We determine, through calculations with r2SCAN in the unnamed plane-wave code, the biaxial strain in the (0001) plane at which the maximum zone-centre phonon frequency without LO shift of SrRu2O6 (P-31m) equals 668.1 cm⁻¹ within 1.0 cm⁻¹. Only the settings -4.5, -3, -1.5 and 0 % were available for the calculations, and any answer must be drawn from them.

We begin at −4.5 %, which yields 646.8 cm⁻¹. With the first run at a limit of the range and its value too low, the search could move in one direction only. It turned next to −1.5 %, and the result was 658.2 cm⁻¹. The straight line through the two latest points crosses the target at about +1.1 %, and the nearest available setting, 0 %, yields 668.4 cm⁻¹. This meets the target of 668.1 cm⁻¹ within the tolerance, and the search stops.